Target minimum direct gap of SiSn3O8 (Cmmm) and the corresponding biaxial strain in the (100) plane

For SiSn3O8 (Cmmm), the biaxial strain in the (100) plane that brings the minimum direct gap to 0.50 eV within 0.03 eV was sought through calculations with PBE+D3(BJ) in CP2K. Runs are restricted to the settings 0, +1, +2 and +3 %.

A first run was made at 0 % and gave 0.74 eV. Since the first run, at the outermost setting, gave too high a value, only one direction was left open. Accordingly, +2 % was examined next, and 0.40 eV was obtained.

A straight line through the last two runs reaches the target at about +1.4 %. The nearest available setting, +1 %, gave 0.57 eV. The search was concluded without success. Neighbouring settings +1 % and +2 % give results on either side of 0.50 eV, but outside the tolerance. A linear estimate puts the target at roughly +1.4 %, while the best available result is 0.57 eV, for +1 %.